Which of 15 phosphorus vacancies has a defect formation energy of 1.6 eV, within 0.1 eV? To find out, we calculate the defect formation energy with PBE in the unnamed plane-wave code, one candidate at a time. For each candidate, the maximum shift of a host atom is known from previous calculations. These values are collected here.

\begin{tabular}{lrrr}
\hline
candidate & crystal structure & defect & max. shift of a host atom (Å) \\
\hline
MoP & WC type & P vacancy, cell of 35 atoms & 0.05 \\
TaNbAsP & Imm2 & P vacancy, cell of 35 atoms & 0.06 \\
In6AsP5 & C222 & P vacancy (site 3 of 3), cell of 23 atoms & 0.45 \\
Al3InSb2P2 & Cm & P vacancy (next to 2 Al and 2 In), cell of 31 atoms & 0.62 \\
TaNb2P3 & P-6m2 & P vacancy (next to 3 Nb and 3 Ta), cell of 23 atoms & 0.05 \\
Nb4AsP3 & C2 & P vacancy (site 1 of 2), cell of 31 atoms & 0.05 \\
Ca2Be4As3P & Cm & P vacancy, cell of 49 atoms & 0.28 \\
Cs4PBr & R-3m & P vacancy, cell of 23 atoms & 0.27 \\
Al2GaIn2P5 & Pm & P vacancy (site 8 of 10), cell of 39 atoms & 0.54 \\
MoPBr & – & P vacancy, sheet, cell of 35 atoms & 0.39 \\
FePTe3 & – & P vacancy, sheet, cell of 29 atoms & 1.05 \\
AlGa4In3P8 & Pm & P vacancy (site 8 of 8), cell of 31 atoms & 0.60 \\
Al2GaIn3P6 & P-4m2 & P vacancy (site 3 of 3), cell of 23 atoms & 0.38 \\
In2PN & P-4m2 & P vacancy, cell of 31 atoms & 0.37 \\
Zr2As3P & Pm & P vacancy (7-fold site), cell of 23 atoms & 0.11 \\
\hline
\end{tabular}

Among phosphorus vacancies, earlier results show that the defect formation energy is mostly lower when the maximum shift of a host atom is larger. This guided which candidate we tried.

We begin the search with the P vacancy in Cs4PBr and obtain a defect formation energy of 1.4 eV. That is too low. The next candidate should have a smaller maximum shift of a host atom, so we choose the P vacancy in TaNbAsP, with 0.06 Å, and obtain 4.4 eV. We need to bring the value down, so the next crystal should have a larger maximum shift of a host atom. We pick the P vacancy in Zr2As3P (0.11 Å) and get 2.5 eV. In all, three runs were made. Read together with the rule behind the search, their results put the maximum shift of a host atom of the wanted crystal between 0.11 Å and 0.27 Å. No remaining candidate has a maximum shift of a host atom in that range, so the search ends without a result. The closest was the P vacancy in Cs4PBr, at 1.4 eV.